### Selecting one of the crystals of space group P3m1 that contain sulfur by its band gap

This memo covers a search through 12 crystals of space group P3m1 that contain sulfur for a band gap of 1.98 eV, with a tolerance of 0.07 eV. I run r2SCAN calculations in GPAW 26.7.0 on one candidate at a time. From earlier calculations I already have the formation energy of every candidate. They are listed here.

| candidate | formation energy (eV/atom) |
|---|---|
| MgZn2Se2S | -0.89 |
| Cd2Hg2SeS3 | -0.52 |
| CdHgTeS | -0.44 |
| Zn3Cd3SeS5 | -0.86 |
| Zn2BeS3 | -1.04 |
| Zn8Se3S5 | -0.94 |
| Cd6Te3Se2S | -0.64 |
| Mg8TeSe3S4 | -1.49 |
| Mg3Zn3Te5S | -0.88 |
| ZnCd5Se3S3 | -0.78 |
| Mg3HgSe2S2 | -1.22 |
| Mg5HgS6 | -1.44 |

Earlier results for crystals of space group P3m1 that contain sulfur show that those with a higher formation energy mostly have a smaller band gap. This relation guides the choice among the candidates.

First run: CdHgTeS, giving 0.00 eV.

Since the result is below the target, I picked a crystal with a lower formation energy: Zn2BeS3, at -1.04 eV/atom. It gives 3.40 eV.

A linear estimate from the last two results points to a formation energy near -0.79 eV/atom. The closest remaining crystal is ZnCd5Se3S3, at -0.78 eV/atom, which gives 1.14 eV.

A straight line through the last two points gives a target formation energy of roughly -0.88 eV/atom. Among those left, Mg3Zn3Te5S is closest at -0.88 eV/atom, and its result is 1.89 eV.

From the last two runs, a straight line reaches the target at a formation energy of about -0.89 eV/atom. I took MgZn2Se2S (-0.89 eV/atom), the nearest one left, and got 0.36 eV.

This is against the rule of thumb: MgZn2Se2S lies further from the target than before. Other factors besides formation energy play a part, so I keep searching. Since the result is below the target, I picked a crystal with a lower formation energy: Zn8Se3S5, at -0.94 eV/atom. It gives 2.03 eV.

That matches the target of 1.98 eV, and the search ends after six runs.